# The biaxial strain in the (0001) plane at which Si5Ge3Sn2 (R3m) attains a specified strain normal to the plane

At which biaxial strain in the (0001) plane does the strain normal to the plane of Si5Ge3Sn2 (R3m) reach -0.659 %, within 0.070 %? This is determined here through PET-OMat-S calculations in UPET. Only the settings -1.5, -0.75, +0.75 and +1.5 % are accessible to the calculations.

The run at -0.75 % returns 0.350 %. At this stage the result is too high. It is known that a crystal that is stretched in a plane usually gets thinner across it. The search therefore moves to +1.5 %, where the value is -0.663 %. With this result inside the tolerance, the search stops.